We require the strain along [010] under uniaxial stress that brings the density of TiNb3O8 (Cmmm) to 5.385 g/cm³ (tolerance 0.005 g/cm³). Runs were made with MACE 0.3.16 at the MACE-MPA-0 level. Only the settings -4.5, -3, -1.5 and 0 % are available for calculation.

The initial run was made at 0 % and gave 5.307 g/cm³. With the current result too low, the search moves to -1.5 %, because stretching a crystal usually lowers its density. The new value is 5.347 g/cm³. A straight line through the last two runs suggests -2.9 %. The nearest setting that can be used is -3 %, giving 5.383 g/cm³. The value falls within tolerance, which concludes the search after three runs.